At which biaxial strain in the (0001) plane does the density of ZrNCl (R-3m) reach 4.487 g/cm³, within 0.010 g/cm³? Calculations with rev-vdW-DF2 in Quantum ESPRESSO answer this. Only the settings -4.5, -3, -1.5 and 0 % are available for a run, and the search stays within them.

The first run, at -1.5 %, gives 4.567 g/cm³.

At this point the value is too high. The next run uses 0 %, because stretching a crystal usually lowers its density, and it gives 4.482 g/cm³.

The search ends here, since the result matches 4.487 g/cm³ within the tolerance.

The runs suggest, by interpolation, that exactly 4.487 g/cm³ lies at about -0.09 %.